Which strain along [11-20] under uniaxial stress gives ZrNbN2 (P-6m2) the mean nearest-neighbour distance we want?

Calculations with PBE, run in the unnamed plane-wave code, are used here to find the strain along [11-20] under uniaxial stress that brings the mean nearest-neighbour distance of ZrNbN2 (P-6m2) to 2.2291 Å within 0.0010 Å. Runs are possible at 0, +1.5, +3 and +4.5 %, and at no other settings.

The search opens at +4.5 %, with a result of 2.2140 Å. With the first run at a limit of the range and its value too low, the remaining candidates all lie on one side. Trying +3 % next gives 2.2218 Å. A straight line through the last two runs reaches the target at about +1.6 %. The nearest available setting is +1.5 %, which gives 2.2294 Å. That meets the target within the tolerance, so no further runs are needed.